A search of crystals of three elements by elastic constant C11

Among 9 crystals of three elements, I searched for one with an elastic constant C11 of 552.95 GPa, within 8.00 GPa. The calculations used PET-OMat-S in UPET, one candidate per run. The mean nearest-neighbour distance of every candidate is already known from earlier calculations. I have listed them below.

\begin{tabular}{lrr}
\hline
candidate & structure & mean nearest-neighbour distance (Å) \\
\hline
RbPbBr3 & cubic perovskite & 3.24 \\
Eu3BiP & P-6m2 & 2.98 \\
Mn3Fe3Ni4 & P4/mmm & 2.49 \\
Al4Co3Ni & R3 & 2.40 \\
Ga3Co2Ir & P4/mmm & 2.53 \\
LaNi3Sn2 & P6/mmm & 2.71 \\
Al4NiCu3 & R3 & 2.46 \\
VMoN2 & P312 & 2.11 \\
NiWMo & P3m1 & 2.66 \\
\hline
\end{tabular}

I went by a trend seen in earlier results for crystals of three elements. Those with a larger mean nearest-neighbour distance mostly have a lower elastic constant C11.

Eu3BiP came first. Its elastic constant C11 is 34.61 GPa. The result is below the target. I moved to a crystal with a smaller mean nearest-neighbour distance, VMoN2 with 2.11 Å. It comes out at 548.30 GPa. So this is the crystal that meets 552.95 GPa.